At which pressure does the minimum direct gap of TiGeO3 (Amm2) reach 2.39 eV, within 0.01 eV? Calculations with PBE in VASP 6.6.1 answer this. Calculations are available only at the following settings: 0, 4, 8 and 16 GPa.

The first run, at 0 GPa, gives 2.36 eV. Since the first run already sat at one end of the range of settings and its value was too low, the remaining candidates all lie on one side of it. Of these, 4 GPa comes next, and it gives 2.37 eV.

The change was in the right direction but not large enough. So we move further, to 16 GPa, which gives 2.46 eV. A straight line through the last two runs reaches the target at about 6.7 GPa. The nearest available setting is 8 GPa, which gives 2.39 eV. This is within the tolerance of the target, so the search ends here.

The following table gathers every run from this section, in the order in which it was performed.

| pressure (GPa) | minimum direct gap (eV) |
|---|---|
| 0 | 2.36 |
| 4 | 2.37 |
| 16 | 2.46 |
| 8 | 2.39 |